**Finding the biaxial strain in the (0001) plane that gives SnS2 (CdI2 type) a chosen minimum direct gap**

For SnS2 (CdI2 type), I searched for the biaxial strain in the (0001) plane that gives a minimum direct gap of 1.339 eV within 0.030 eV, using calculations with PBE+D3(BJ) in VASP. Runs were possible only at -0.75, 0, +0.75 and +1.5 %, so I had to choose from these values.

I began with a run at 0 %, which gave 1.738 eV. The first result was too high. To see which direction would bring it down, I also calculated at -0.75 % and got 1.874 eV. That step took me further from the target. I therefore went to the other side and calculated at +0.75 %, getting 1.542 eV. I drew a straight line through my last two results, which crosses the target near +1.67 %. The nearest setting available was +1.5 %, giving 1.345 eV. Because this result is within the tolerance of the target, I did not need any further runs.